The question here is which biaxial strain in the (0001) plane brings the minimum direct gap of NaSbO3 (R-3) to 2.924 eV within 0.010 eV, and we address it with LDA in CP2K. Because the runs could be performed only at -1, -0.5, 0, +0.5 and +1 %, the search for the wanted value is restricted to these settings.

We begin at 0 %, which yields 2.780 eV. The value is too low. Because one run cannot indicate the direction, a second one at -0.5 % is needed, and it gives 2.855 eV. Following a linear estimate of about -0.96 % from the last two runs, we take the closest available setting, -1 %, which gives 2.921 eV. This meets the target of 2.924 eV within the tolerance, and the search stops.

The following table summarizes each of the runs described above, listed in the order they were made.

```
strain (%)  minimum direct gap (eV)
0                             2.780
-0.5                          2.855
-1                            2.921
```